At what biaxial strain in the (010) plane does the minimum direct gap of Hf2SiSnO8 (Cmm2) come to 2.90 eV, to within 0.02 eV? I looked for it with PBE, run in CP2K. Any run would have to use one of -1.5, -0.75, 0, +0.75 and +1.5 %.

Starting at 0 %, I got 2.65 eV.
The result falls short of the target. One run can't tell me which way to move, so I tried +1.5 % as well. It came out at 2.40 eV.
A linear estimate through the last two runs points to about -1.50 %. -1.5 % is the nearest setting available, and it gives 2.89 eV.
This one is within the tolerance. The search is finished.

The table below lists every run in the order it was done.

| strain (%) | minimum direct gap (eV) |
|---|---|
| 0 | 2.65 |
| 1.5 | 2.40 |
| -1.5 | 2.89 |